# Selecting crystals of space group Cm that contain arsenic by their Young's modulus

We sought the crystal among 13 crystals of space group Cm that contain arsenic whose Young's modulus is 64 GPa, within 1 GPa. The Young's modulus was calculated for one candidate at a time with SevenNet-l3i5 in SevenNet 0.13.0.

Previous calculations give the formation energy of all candidates. They are summarised in the table that follows.

```json
[
  {"candidate": "In5SbAs4", "formation energy (eV/atom)": -0.205},
  {"candidate": "Ga4In2As3P3", "formation energy (eV/atom)": -0.324},
  {"candidate": "Al2In4As3N3", "formation energy (eV/atom)": -0.109},
  {"candidate": "Al7SbAs2P4", "formation energy (eV/atom)": -0.511},
  {"candidate": "GaIn5Sb2As3P", "formation energy (eV/atom)": -0.206},
  {"candidate": "Ga4In2As5P", "formation energy (eV/atom)": -0.310},
  {"candidate": "Ga7SbAs2P4", "formation energy (eV/atom)": -0.341},
  {"candidate": "In7SbAs2P4", "formation energy (eV/atom)": -0.209},
  {"candidate": "Ga2In3Sb3As2", "formation energy (eV/atom)": -0.168},
  {"candidate": "AlGa4Sb2As3", "formation energy (eV/atom)": -0.270},
  {"candidate": "TaReAs3", "formation energy (eV/atom)": -0.277},
  {"candidate": "Al4As3P", "formation energy (eV/atom)": -0.530},
  {"candidate": "In5As4N", "formation energy (eV/atom)": -0.096}
]
```

The search is guided by a trend seen in earlier results for crystals of space group Cm that contain arsenic. In these, a higher formation energy is mostly accompanied by a lower Young's modulus. The first calculation, for Ga7SbAs2P4, gave 86 GPa. Since the value was above the target, we chose a crystal with a higher formation energy. The choice was In5SbAs4, at -0.205 eV/atom, which gave 50 GPa. The last two results define a straight line that reaches the target at a formation energy of about -0.258 eV/atom. The nearest remaining candidate, AlGa4Sb2As3 with -0.270 eV/atom, gave 64 GPa. It is therefore the crystal that was looked for. The search required three runs.